We wish to determine the shear strain between [100] and [010] that brings the minimum direct gap of BaSrHf2O6 (Imm2) to 3.793 eV, to within 0.007 eV. The calculations are made in VASP with PBEsol. In the present case, a calculation can be run at 0, +1.12, +2.25 and +3.38 % only.

Our starting point is 0 %, which gives 3.929 eV. Since the first run sat at the edge of the available settings and its value was too high, the remaining settings all lie on one side. Of these, +2.25 % is tried next and gives 3.867 eV.

We are still short of the target, although the direction is right. We therefore proceed to +3.38 % and find 3.797 eV. The result meets the target of 3.793 eV within the tolerance, and no further runs are needed.